### Searching among crystals that contain tellurium for a chosen effective electron mass

Out of 12 crystals that contain tellurium, one is sought whose effective electron mass equals 0.206 mₑ within 0.020 mₑ. The effective electron mass is computed candidate by candidate with PBEsol in VASP. Earlier calculations give the minimum direct gap of each candidate. The values are listed below.

| candidate | structure | minimum direct gap (eV) |
|---|---|---|
| Zn5TeSe4 | Imm2 | 0.882 |
| LaInTeO | R3m | 1.615 |
| Zn3Cd2Te5 | R3m | 0.762 |
| Li2Zn3Te4 | P-43m | 1.374 |
| CdPbTe2O6 | Pm | 1.741 |
| Zn2Cd4Te5Se | Pmm2 | 0.634 |
| Ge2Pb3Te5 | R-3m | 0.538 |
| Cd5Te4Se | I-4m2 | 0.526 |
| CaZnTeSe | P3m1 | 1.434 |
| Li4TeO5 | P-1 | 3.039 |
| Cd4Te3S | Pmm2 | 0.442 |
| LiLaTe2O8 | I-4 | 2.170 |

In crystals that contain tellurium, the effective electron mass has mostly increased with the minimum direct gap in earlier results. The search relies on this tendency when choosing candidates.

The search starts with LiLaTe2O8, which gives 0.466 mₑ. The value exceeds the target, so the search moves to a smaller minimum direct gap. The next candidate, LaInTeO, has 1.615 eV. It yields 0.366 mₑ. Fitting a straight line through the last two results points to a minimum direct gap of about 0.727 eV. Zn3Cd2Te5 is the closest candidate left, at 0.762 eV, and gives 0.071 mₑ. A linear estimate based on the two most recent results suggests a minimum direct gap of about 1.152 eV. The nearest remaining crystal is Li2Zn3Te4, whose minimum direct gap is 1.374 eV. It gives 0.114 mₑ. Since the result is too low, a candidate with a larger minimum direct gap is chosen. CaZnTeSe has a minimum direct gap of 1.434 eV and gives 0.127 mₑ. The search ends without a match. The results so far and the rule that guided the search put the minimum direct gap of the wanted crystal between 1.434 eV and 1.615 eV. None of the untried candidates falls in that range. The closest result was that of CaZnTeSe, at 0.127 mₑ.